The question here is at which biaxial strain in the (001) plane the volume per atom of CsRbHf2Cu2N4 (I-42m) reaches 19.74 Å³, to within 0.02 Å³. We answer it with PBE calculations in VASP. Keep in mind that the search is limited to the settings 0, +0.5, +1 and +1.5 %, because runs can only be carried out at these.

The first run, at 0 %, gives 19.42 Å³.

The result so far is too low. Since stretching a crystal usually gives it more volume, the next setting should lie on the side that corrects this, so we ran +1 %, which gave 19.73 Å³.

This result meets the target within the tolerance, so we stopped the search at this point.